For RbI (rock salt), we vary the share of Rb replaced by Li until the longitudinal speed of sound matches 2.397 km/s to within 0.050 km/s, calculated with PBEsol in Quantum ESPRESSO 7.5. Calculations are available only at 0, 25, 75 and 100 %.

The search begins at 0 %, with a result of 2.235 km/s. The first run used a setting at one end of the available range and gave a value below the target, so only settings on one side remain. The next run, at 75 %, gives 2.757 km/s. From a straight line through the last two runs, the target lies near 23 %. Running at the nearest setting, 25 %, yields 2.365 km/s. The result is close enough to the target of 2.397 km/s, so no further runs are needed.